### Searching crystals of space group Pmn2_1 that contain silicon for a given density

We search 10 crystals of space group Pmn2_1 that contain silicon for a density of 5.227 g/cm³, within 0.300 g/cm³, calculating one candidate after another with PET-OMAD-S in UPET.

The mean atomic mass of each candidate is already known and listed here.

<table>
<tr><th>candidate</th><th>mean atomic mass (u)</th></tr>
<tr><td>PtIrSiGe</td><td>122</td></tr>
<tr><td>Si2GeC</td><td>35</td></tr>
<tr><td>Y2Ru2SiGe</td><td>80</td></tr>
<tr><td>Si2Ge3Sn</td><td>65</td></tr>
<tr><td>Si6GeSn4C</td><td>61</td></tr>
<tr><td>TiNiSiGe</td><td>52</td></tr>
<tr><td>Pd2SiGe</td><td>78</td></tr>
<tr><td>NiPdSiGe</td><td>66</td></tr>
<tr><td>Ti2PdPtSi2</td><td>76</td></tr>
<tr><td>PdPtSiGe</td><td>101</td></tr>
</table>

The choice follows a trend seen for crystals of space group Pmn2_1 that contain silicon. Earlier results show that a higher mean atomic mass mostly comes with a higher density.

1. The first calculation, for PtIrSiGe, gives a density of 13.451 g/cm³.
2. Above the target, so a lower mean atomic mass is next: TiNiSiGe with 52 u. Result: 6.455 g/cm³.
3. A linear estimate through the last two points suggests a mean atomic mass near 40 u. Si2GeC, with 35 u, is the nearest candidate left, and it gives 3.983 g/cm³.

Look at the interval first. The rule and the results put the wanted mean atomic mass between 35 u and 52 u. Then look at what is still untried: none of it lands in that interval. That leaves TiNiSiGe as the closest result, at 6.455 g/cm³, after three runs.